The band gap of SnSe (Pnma) is to be brought to 0.61 eV, with a tolerance of 0.02 eV, by varying the biaxial strain in the (100) plane. All values are obtained from G0W0@PBE calculations in VASP. The calculations were performed on structures previously relaxed with rev-vdW-DF2. Calculations can be carried out at the following settings only: -1.2, 0, +1.2 and +2.4 %.

At 0 %, the calculation yields 0.80 eV.

This is too high, and from a single run the direction of the next step cannot be known. A second run is therefore made at -1.2 %, giving 0.62 eV.

The value of 0.62 eV at -1.2 % is close enough to 0.61 eV, so no further runs are required.